Finding the biaxial strain in the (100) plane that gives YBiSeO2 (Cmcm) a chosen mean nearest-neighbour distance

The biaxial strain in the (100) plane is varied until the mean nearest-neighbour distance of YBiSeO2 (Cmcm), calculated with PBEsol in the unnamed plane-wave code, lies within 0.0010 Å of 2.4450 Å. The choice is limited to -1.2, 0, +1.2 and +2.4 %, since runs are possible only there.

A first run at +2.4 % yields 2.4554 Å.

0 % comes next and gives 2.4449 Å. It was chosen because the value so far is too high and stretching a crystal usually moves its atoms apart. The result is within the tolerance, and no further run is needed.